The aim is to find the strain along [0001] under uniaxial stress that brings the volume per atom of Zr2Hf2CN3 (R3m) to 11.869 Å³, within 0.009 Å³. We answer this with PBEsol in VASP 6.6.1. The available settings are limited to 0, +1, +2 and +3 %.

The first run, at 0 %, gives 11.809 Å³.

The current value is too low. Since stretching a crystal usually gives it more volume, the next run uses +1 % and gives 11.864 Å³.

The result meets the target of 11.869 Å³ within the tolerance, so the search stops after two runs.